Among 12 crystals of space group P3m1, we look for one whose mean nearest-neighbour distance lies within 0.01 Å of 2.59 Å. The calculations use VASP 6.6.1 at the PBE+D3(BJ) level, one candidate at a time.

For all candidates, the mean atomic mass is available in advance:

| candidate | mean atomic mass (u) |
|---|---|
| W4Se7S | 110.02 |
| ZnCdAsCl | 72.04 |
| Nb2Te2SeS | 92.01 |
| GaInTeSe | 97.78 |
| V4Te3Se2S3 | 70.06 |
| ScInGeS | 66.12 |
| GeSnAs2 | 85.30 |
| TiPbN2 | 70.77 |
| WMoSeS3 | 75.82 |
| Zr2Hf2Se5S3 | 85.87 |
| Ta2TeSe2S | 113.25 |
| NbReMo2S8 | 60.62 |

Among crystals of space group P3m1, a higher mean atomic mass has mostly gone with a larger mean nearest-neighbour distance in earlier results. The search uses this to decide which candidate to try.

The search starts with W4Se7S. Its mean nearest-neighbour distance comes out at 2.52 Å. The last result is short of the target, so the search moves to Ta2TeSe2S, which has a higher mean atomic mass (113.25 u). It returns 2.59 Å. That matches the target within the tolerance, and the search stops.